### Biaxial strain in the (110) plane required for a given band gap of Ba2TiSnO6 (Fm-3m)

Question: at which biaxial strain in the (110) plane does the band gap of Ba2TiSnO6 (Fm-3m) reach 2.317 eV, within 0.020 eV? Calculations with PBE in CP2K 2026.2 are used to answer it. Only the settings 0, +0.75, +1.5 and +2.25 % are accessible to the calculations.

The first run, at 0 %, gives 2.627 eV. Because the starting setting lies at the edge of the range and its result is too high, the remaining settings all lie on one side. Of these, +1.5 % is run next and yields 2.422 eV.

By a linear estimate through the last two points, the target lies at about +2.27 %. The next run uses +2.25 % and yields 2.313 eV. The value is within the tolerance. The search ends.